At which share of Ge replaced by Sb does the lattice parameter a of SiGe2 (I-4m2) reach 4.0073 Å, within 0.0070 Å? We answer this with CHGNet 0.3.0 calculations in the chgnet package. We can only run the calculations at 0, 5, 12.5 and 25 %.

At 5 %, the first run gives 4.0225 Å. That is too high. We need a second point to see the trend and choose 25 %. The result is 4.1360 Å. The linear estimate is about 2.3 %. We use 0 %, the nearest setting, and obtain 4.0055 Å. That is close enough to 4.0073 Å. The search stops after three runs.